**PdPt5Ge3 (Amm2): matching a target volume per atom through the pressure**

For PdPt5Ge3 (Amm2), we looked for the pressure at which the volume per atom was 15.74 Å³, give or take 0.07 Å³. We ran PBE in CP2K at one setting after another. We could only run calculations at 0, 4, 8 and 12 GPa, so we limited the search to these settings.

At 0 GPa, the first calculation gave 15.88 Å³. At this point the value was too high. We knew that pressure lowers the volume per atom, so we chose 8 GPa as the next setting, on the side that this pointed to. It gave 15.25 Å³. We knew the target lay somewhere between 0 GPa and 8 GPa. So we ran 4 GPa, between those two settings, and obtained 15.54 Å³. The results for 0 GPa and 4 GPa lay on either side of the target of 15.74 Å³, but each was outside the tolerance. Because 0 GPa and 4 GPa were adjacent settings, the search stopped here. The nearest result came from 0 GPa, at 15.88 Å³. Interpolating linearly, we found that the target would be met at about 1.6 GPa.